We searched for the strain along [100] under uniaxial stress that brings the maximum zone-centre phonon frequency without LO shift of B3PN2 (I-4m2) to 1006.4 cm⁻¹ within 1.0 cm⁻¹, using PBEsol in VASP. Runs are available only at 0, +1.5, +3 and +4.5 %.

The first run, at 0 %, gives 1034.9 cm⁻¹. With the first run at an extreme setting and its value too high, the search can only continue to one side. +1.5 % gives 1024.8 cm⁻¹.

From a straight line through the last two runs, the estimate is +4.2 %. The run at +4.5 %, nearest to it, gives 1006.2 cm⁻¹. The result is within tolerance, which ends the search after three runs.

All runs, in the order made:

| strain (%) | max. phonon at Γ, no LO shift (cm⁻¹) |
|---|---|
| 0 | 1034.9 |
| 1.5 | 1024.8 |
| 4.5 | 1006.2 |